# Tuning the minimum direct gap of Y2SeO2 (P-3m1) by strain along [0001] under uniaxial stress

For Y2SeO2 (P-3m1), the aim is a minimum direct gap of 2.389 eV within 0.010 eV, reached by varying the strain along [0001] under uniaxial stress. The runs use PBE in VASP. Calculations are available only at the settings -2, -1, 0, +1 and +2 %.

At 0 %, the initial run gives 2.466 eV. The value is above the target, but one result cannot show how the setting should change. A second run at −2 % gives 2.603 eV. Following a straight line through the two latest results leads to about +1.1 %. The nearest setting, +1 %, produces 2.394 eV. This satisfies the tolerance, which concludes the search.